Target: an in-plane stress of -3.710 GPa ± 0.300 GPa for Ga2TeSe (P6_3mc). Setting varied: biaxial strain in the (0001) plane. Method: r2SCAN+rVV10 in the unnamed code. Runs are available only at -3, -1.5, +1.5 and +3 %.

We begin at +3 % and obtain 2.788 GPa. Because more stretching needs more tensile stress, a value that is too high calls for a move toward -1.5 %. That run gives -1.707 GPa.

A straight line through the last two runs reaches the target at about -3.5 %. The nearest available setting, -3 %, gives -3.660 GPa. The value falls inside the tolerance, and the search ends here.

The following table gives every run in the sequence in which it was carried out.

| strain (%) | in-plane stress (GPa) |
|---|---|
| 3 | 2.788 |
| -1.5 | -1.707 |
| -3 | -3.660 |